**A target band gap among crystals of space group R3m**

Here the target is a band gap of 0.639 eV, within 0.090 eV. There are 13 crystals of space group R3m to choose from. We work through them one at a time with PBE in SIESTA 5.4.2. The geometries come from an earlier relaxation with PBEsol. The known values of mean atomic mass for the candidates are as follows.

```
candidate    mean atomic mass (u)
Ca2ZrSnO6                    38.6
KNbO3                        36.0
In5As2P3                     81.7
Cu2AgSn                      88.4
YSc2In2N5                    47.8
AlIn3Sb3N                    93.8
In8As4PN3                    80.7
Al4Ag3                       61.6
Si7Ge                        33.7
AlGaSbAs                     73.3
CoAuSi2As2                   77.0
ZrHf2V2Se10                  89.3
Na2Li2TeSe                   44.4
```

We use a rule from earlier results for crystals of space group R3m. A higher mean atomic mass usually comes with a smaller band gap. This guides the choice. Our first choice is Na2Li2TeSe. The calculation gives 2.213 eV. A higher mean atomic mass should bring the value down. So we try AlGaSbAs, at 73.3 u. The result is 0.592 eV. This crystal meets the target of 0.639 eV. The search is complete.